Using PySCF with B3PW91, we searched for the strain along [111] under uniaxial stress that brought the minimum direct gap of AlN (zinc blende) to 5.904 eV, within a tolerance of 0.001 eV. The crystal structures had been relaxed with PBE before these calculations. Only the settings -0.75, 0, +0.75 and +1.5 % were available for the calculations.

The search began at +1.5 %, which gave 5.739 eV. An extreme setting was used first, and its result was too low. This left settings on one side only. Of these, 0 % was calculated next, with a result of 5.904 eV. This value fell within the tolerance, so the search was concluded after two runs.